For Mg3BiSb (P3m1), the biaxial strain in the (0001) plane is sought at which the mean nearest-neighbour distance equals 2.991 Å within 0.003 Å. All runs use PBE in SIESTA. Of all possible settings, only -1.6, -0.8, 0, +0.8 and +1.6 % are covered by calculations.

Starting at 0 % yields 2.962 Å. So far the result is too low, and stretching a crystal usually moves its atoms apart. The search therefore moves to +1.6 %, which gives 2.989 Å. That result meets the target of 2.991 Å within the tolerance, so no further runs are needed.